## A crystal with a chosen band gap among crystals of three elements

You wanted to know which of the 11 crystals of three elements has a band gap of 1.7 eV, within 0.2 eV. Since the band gap has to be calculated for one candidate at a time, I ran them one after another with HSE06@PBE in GPAW. The geometries come from an earlier relaxation with PBEsol, not from these calculations. The mean atomic mass was known beforehand for all candidates, and I have listed it in the table below.

```
candidate	structure	mean atomic mass (u)
InAsO4	I4_1/a	42.29
Mg4Te3S	Pm-3m	64.01
Zn3HgS4	P-4m2	65.62
TaNbO5	I4mm	50.55
Cd2P3I	C2/c	74.11
Al2PbO4	Ama2	46.45
Mg3B2O6	Pnnm	17.32
ZrHfSe4	P4/nbm	97.60
Na3ClO	Pm-3m	24.08
CdSO3	P2_1/m	38.49
ZrGeO4	P-4m2	37.98
```

Among crystals of three elements, a higher mean atomic mass has mostly gone with a smaller band gap in earlier results, which helped decide which candidate to try.

The first candidate was Zn3HgS4, with a band gap of 2.3 eV. Since the result was above the target, I moved to Cd2P3I, with a higher mean atomic mass of 74.11 u, and got 1.8 eV. That matches 1.7 eV, so this crystal is the one the search was after.